Screening crystals that contain zirconium for a target elastic constant C11

Problem: which of 13 crystals that contain zirconium has an elastic constant C11 of 324 GPa, within 10 GPa? The elastic constant C11 is calculated for one candidate at a time with PBEsol in Quantum ESPRESSO. Here are the candidates together with their formation energy, taken from earlier calculations.

| candidate | structure | formation energy (eV/atom) |
|---|---|---|
| Zr2PC | R-3m | −1.168 |
| ZrAlAu | half-Heusler | −0.592 |
| ZrAs | rock salt | −1.151 |
| ZrCd3 | Cu3Au type | −0.141 |
| ZrHfGe2 | P4/mmm | −0.733 |
| ZrMo2 | cubic Laves | −0.131 |
| ZrGeC2 | R3m | 0.268 |
| Zr3HfN4 | Pm-3m | −1.968 |
| ZrSO | P2_13 | −2.620 |
| ZrCoAs | half-Heusler | −0.933 |
| ZrHfSiGeO8 | I-4 | −2.957 |
| ZrAl2Ru | F-43m | −0.512 |
| Ba2ZrSnO6 | P4/mmm | −2.859 |

Since earlier results for crystals that contain zirconium show that a higher formation energy mostly comes with a lower elastic constant C11, the formation energy serves as a guide. We begin with ZrCd3 and obtain 115 GPa. As the value falls short of the target, the next candidate should have a lower formation energy. This is Zr3HfN4, at −1.968 eV/atom, which gives 614 GPa. From a linear estimate, the target corresponds to a formation energy near −0.906 eV/atom. The closest remaining crystal is ZrCoAs, at −0.933 eV/atom, and its result is 299 GPa. A straight line through the last two results puts the target at a formation energy of about −1.015 eV/atom. Of the remaining candidates, ZrAs (−1.151 eV/atom) comes nearest and gives 332 GPa. That result matches the target of 324 GPa, and the search stops after four runs.